Which of 11 crystals of space group P-43m that contain arsenic has a lattice parameter a of 6.2534 Å, within 0.0400 Å? The lattice parameter a is calculated with revTPSS in VASP 6.6.1, one candidate at a time.

For all candidates the mean atomic mass is known in advance:

```
candidate    mean atomic mass (u)
AlB3As4                        45
Cu3AsS4                        49
In4SbAs3                      101
Al3BAs4                        49
Ga3InAs4                       78
Ga3AlAs4                       67
Sn3As4                         94
Nb4Fe4SbAs3                    78
Al4SbAs3                       57
In4As3P                        89
Nb4Fe4Sb3As                    86
```

For crystals of space group P-43m that contain arsenic, earlier results indicate that a higher mean atomic mass mostly goes with a larger lattice parameter a. The search uses this relation.

The calculation for Ga3AlAs4, the first candidate, gives a lattice parameter a of 5.6743 Å.

Since the value falls short of the target, we turn to a crystal with a higher mean atomic mass, In4SbAs3 (101 u). Its result is 6.2294 Å.

Its result lies within the tolerance, so this is the crystal that was looked for.